### Looking for the right formation energy among crystals of space group I-4 that contain oxygen

Here we search for a formation energy of -3.392 eV/atom, within 0.060 eV/atom, among 12 crystals of space group I-4 that contain oxygen. Candidates are calculated one at a time with r2SCAN in the unnamed plane-wave code.

Earlier calculations give the volume per atom of each candidate, listed in the table below.

<table>
<tr><th>candidate</th><th>volume per atom (Å³)</th></tr>
<tr><td>ScBiO4</td><td>26.69</td></tr>
<tr><td>BeTeO4</td><td>14.82</td></tr>
<tr><td>Zn4SiGeO8</td><td>11.68</td></tr>
<tr><td>YV2GaO8</td><td>10.79</td></tr>
<tr><td>Zr2NbVO8</td><td>10.86</td></tr>
<tr><td>YV2InO8</td><td>11.37</td></tr>
<tr><td>ZrHfSi2O8</td><td>9.78</td></tr>
<tr><td>ZrHfGe2O8</td><td>10.40</td></tr>
<tr><td>Hf2NbVO8</td><td>10.73</td></tr>
<tr><td>LuYV2O8</td><td>11.55</td></tr>
<tr><td>YV2AlO8</td><td>10.54</td></tr>
<tr><td>BAsO4</td><td>11.42</td></tr>
</table>

Among crystals of space group I-4 that contain oxygen, earlier results show the formation energy mostly rising with the volume per atom: a larger volume per atom usually means a higher formation energy. This guides the search. The first candidate is Hf2NbVO8, and its formation energy comes out as -3.255 eV/atom. We need a lower result, which points to a smaller volume per atom. ZrHfSi2O8, with 9.78 Å³, gives -3.368 eV/atom. That meets the target of -3.392 eV/atom within the tolerance, so this is the crystal we wanted.